At which biaxial strain in the (010) plane does the volume per atom of MgTiGeO5 (Amm2) reach 11.36 Å³, to within 0.02 Å³? Calculations with rigid-ion Morse in LAMMPS answer this. Runs are possible only at -1.2, 0, +1.2 and +2.4 %.

Starting at 0 %, the value comes out at 11.19 Å³. +2.4 % is tried next because the value so far is too low and stretching a crystal usually gives it more volume. The result is 11.53 Å³.

The last two runs, joined by a straight line, point to about +1.2 %. The run is made at +1.2 %, the nearest setting, and gives 11.36 Å³. That is within the tolerance, so the search ends here.